# Searching crystals of space group I-4m2 for a given minimum optical phonon frequency

The task is to find, among 11 crystals of space group I-4m2, a crystal with a minimum optical phonon frequency of 128 cm⁻¹ within 4 cm⁻¹. We use PET-OMat-S in UPET and treat the candidates one by one.

For each candidate, the bulk modulus is already known from previous calculations. The table collects these values.

| candidate | bulk modulus (GPa) |
|---|---|
| Ga2TlP3 | 62 |
| NbAl2Ir | 171 |
| AlGa2SbP2 | 64 |
| Ga2TlAs3 | 53 |
| In5SbAs4 | 46 |
| BaCoCuAs2 | 58 |
| YCoAgB2 | 151 |
| GeSn3C2 | 77 |
| Ga2TlSb3 | 38 |
| AlGa2AsP2 | 72 |
| Ti2Mo2CN | 192 |

For crystals of space group I-4m2, previous results indicate that bulk modulus and minimum optical phonon frequency mostly rise together, so that a higher bulk modulus points to a higher minimum optical phonon frequency. This serves as a guide in the search.

For GeSn3C2, our first candidate, the calculation yields 69 cm⁻¹.

Since the result falls short of the target, the next candidate has a higher bulk modulus. We take NbAl2Ir (171 GPa) and find 125 cm⁻¹.

The crystal therefore satisfies the condition, and the search stops here.